Finding the pressure that gives Ni6Ge2P (P-62m) a target lattice parameter c

The question is which pressure gives Ni6Ge2P (P-62m) a lattice parameter c of 3.1562 Å, within 0.0020 Å. Runs at several settings with PBEsol in VASP answer it. For reference, the available settings are 0, 2, 4 and 6 GPa, and no others.

The first run, at 4 GPa, gives 3.1424 Å.

So far the result is too low, and pressure usually shortens the lattice parameters. The search therefore continues with 2 GPa, and the value becomes 3.1576 Å.

This falls within the tolerance, so the search is complete.